At which biaxial strain in the (0001) plane does the Fermi velocity of WMoN2 (P-3m1) reach 6.996 ×10⁵ m/s, within 0.010 ×10⁵ m/s? Calculations with PBE in GPAW answer this. Only the values -2, -1, 0, +1 and +2 % can be sampled in the calculations.

The first run, at 0 %, gives 7.072 ×10⁵ m/s. The result is above the target. A single run cannot show the direction, so the next run is at +1 %. It gives 7.000 ×10⁵ m/s. This value is close enough to the target. The search is complete after two runs.